At which strain along [010] under uniaxial stress does SiGe (Ama2) have a maximum zone-centre phonon frequency without LO shift of 490.9 cm⁻¹? A deviation of up to 0.6 cm⁻¹ is accepted. The search uses Tersoff calculations run in LAMMPS. Only the settings -2, -1, 0, +1 and +2 % are available for runs.

The first run is made at -2 %. It gives 503.2 cm⁻¹. Run 1 used the outermost setting. The value was above the target. Settings past this end do not exist. The search therefore continues inward with 0 %. This run gives 497.3 cm⁻¹. By a straight line through the last two points, the target lies near +2.2 %. +2 % is the nearest setting available. It yields 491.2 cm⁻¹. The tolerance is met. The search concludes with three runs in total.